The aim is to find the pressure at which the minimum direct gap of Sr2HfTiO6 (P4/mmm) equals 2.75 eV to within 0.01 eV. Calculations were performed with PBE in Quantum ESPRESSO 7.5. Calculations are available only at 0, 5, 10, 15 and 20 GPa.

The initial calculation at 0 GPa yields 2.54 eV. An end setting was used first and its value is too low. Only one side is left to search, and 10 GPa comes next, with 2.69 eV. A linear estimate based on the last two runs gives about 14.0 GPa. Of the available settings, 15 GPa is closest. It yields 2.75 eV. This value lies within the tolerance of the target, and the search stops here.